The minimum optical phonon frequency of FeNi (P4/mmm) should come to 220.61 cm⁻¹, within 1.00 cm⁻¹. I searched for the pressure that does this, using EAM in LAMMPS 22 Jul 2025. The calculations can only be done at 0, 3, 6 and 9 GPa, so those are the values to pick from.

I started at 0 GPa. That gave 199.93 cm⁻¹. The first run used a setting at one end of the range, and its value was too low. So only settings on one side are left. Next I tried 6 GPa. It gives 216.69 cm⁻¹. That went the right way, but not far enough. Next was 9 GPa, further on. It gave 222.95 cm⁻¹. Neither 6 GPa nor 9 GPa is within the tolerance, though 220.61 cm⁻¹ lies between their results. They are neighbours, so nothing is left to try. The nearer one is 9 GPa, at 222.95 cm⁻¹. A linear estimate gives about 7.9 GPa.